The task is to find the biaxial strain in the (001) plane that brings the volume per atom of Ba2HfTe4 (I4/mmm) to 38.43 Å³. A deviation of up to 0.06 Å³ is accepted. We use PBEsol in Quantum ESPRESSO. The calculations can be done at 0, +0.8, +1.6 and +2.4 % only.

First, a run at 0 %. It gives 37.10 Å³.

A value that is too low calls for a change of setting. Since stretching a crystal usually gives it more volume, the change went toward +0.8 %. This gave 37.53 Å³.

The last two runs define a straight line. It meets the target near +2.47 %. The nearest setting we can use is +2.4 %, which gives 38.40 Å³.

The result lies within the tolerance. No further runs are needed.